Which of the crystals that contain sulfur has the wanted band gap

Out of 12 crystals that contain sulfur, we want one whose band gap comes to 1.019 eV, with a tolerance of 0.030 eV. The band gap is computed with HSE06@PBE in GPAW, one candidate after another. We did not relax the structures with the same method. They had already been relaxed with PBE+D3(BJ). For every candidate, the mean atomic mass is known beforehand and listed here.

| candidate | structure | mean atomic mass (u) |
|---|---|---|
| ZnGa2S4 | I-4 | 48 |
| As2SeSBr2 | P2_1/m | 70 |
| GaInSeS | Cm | 74 |
| WMo3Se3S5 | Cm | 72 |
| Hf4PtSe2S8 | Cm | 88 |
| ZrSn3S8 | P2/m | 59 |
| ZrHfS4 | C2/m | 66 |
| W3MoSe4S4 | Pm | 91 |
| WMoS4 | Pm | 68 |
| HfS2 | P6_3mc | 81 |
| Ga2In2TeS3 | Cm | 74 |
| HgPbS2 | R3m | 118 |

Among crystals that contain sulfur, a higher mean atomic mass mostly goes with a smaller band gap, according to earlier results. That helps us decide which candidate to try.

The search begins with Ga2In2TeS3. Its band gap is 1.338 eV. That is too high, so we move to a crystal with a higher mean atomic mass: HfS2, at 81 u. It gives 1.861 eV. The result for HfS2 breaks the rule of thumb, a reminder that the mean atomic mass is not the only factor. The search continues. Since the result is too high, the next candidate should have a higher mean atomic mass. We take W3MoSe4S4 (91 u) and get 1.192 eV. To bring the result down, we choose HgPbS2, whose mean atomic mass of 118 u is higher. Its result is 1.011 eV. This is the one we were looking for, found after four runs.